We look for a crystal with a shear modulus of 103 GPa, within 5 GPa. There are 11 crystals that contain niobium to choose from. Each candidate is calculated on its own, with PET-OMat-S in UPET 0.3.1.

Earlier calculations give the formation energy of each candidate. The table lists them.

| candidate | structure | formation energy (eV/atom) |
|---|---|---|
| NbCrMo | Imma | 0.041 |
| HfTaNbC3 | Imm2 | −0.749 |
| TaNbNiMo3 | Cmm2 | −0.007 |
| NbCrMo2N4 | P2/m | −0.583 |
| TaNb4W8Mo | Amm2 | −0.055 |
| Ta2NbP3 | P-3m1 | −0.472 |
| Nb2VMoSi8 | P4/mmm | −0.429 |
| Ta7NbC2N2 | Pm | −0.744 |
| Nb3P2C | R32 | −0.549 |
| TiNb4Ru5 | P4/mmm | −0.279 |
| Hf3TiNb2N6 | P-3m1 | −1.532 |

Earlier results for crystals that contain niobium show a pattern. Those with a higher formation energy mostly have a lower shear modulus. This guides our choice. The first candidate is Ta2NbP3. The calculation gives 72 GPa. This is too low. So we pick a crystal with a lower formation energy: HfTaNbC3, with −0.749 eV/atom. It gives 180 GPa. The linear estimate for the formation energy is about −0.552 eV/atom. No crystal left matches it exactly. Nb3P2C comes closest with −0.549 eV/atom and gives 100 GPa. This is the crystal we were looking for.